## Target maximum zone-centre phonon frequency without LO shift of V2C (CdI2 type): scan over biaxial strain in the (0001) plane

We searched for the biaxial strain in the (0001) plane that brought the maximum zone-centre phonon frequency without LO shift of V2C (CdI2 type) to 423 cm⁻¹, within 2 cm⁻¹, using GFN1-xTB calculations in tblite. Runs were limited to 0, +0.75, +1.5 and +2.25 %, and the answer was sought among these settings only.

The search began with a run at +1.5 % and a result of 402 cm⁻¹. This came out too low, but one run alone did not show the direction, so a second run followed at +2.25 %, giving 393 cm⁻¹. From the last two runs, a linear estimate placed the target near −0.25 %. We used the closest available setting, 0 %, and obtained 424 cm⁻¹. The value fell within the tolerance around the target of 423 cm⁻¹, which ended the search.